# Band gap of Al3In2N5 (R3m) as a function of biaxial strain in the (0001) plane

At which biaxial strain in the (0001) plane does the band gap of Al3In2N5 (R3m) reach 1.113 eV, within 0.005 eV? This is determined by calculations with LDA in CP2K. The crystal structures had been relaxed with PBEsol before these calculations. No settings other than -1, 0, +1 and +2 % were considered in the calculations.

A first run is made at 0 %. It gives 1.064 eV. This is too low, and the direction cannot be told from one run, so a second run is made at +1 %, giving 1.097 eV. Since the target was approached but not reached, the setting is moved further, to +2 %. This gives 1.113 eV. The target 1.113 eV is thereby reached within the tolerance, and no further runs were made.

In the table below, the runs described above are given in chronological order.

\begin{tabular}{lr}
\hline
strain (\%) & band gap (eV) \\
\hline
0 & 1.064 \\
1 & 1.097 \\
2 & 1.113 \\
\hline
\end{tabular}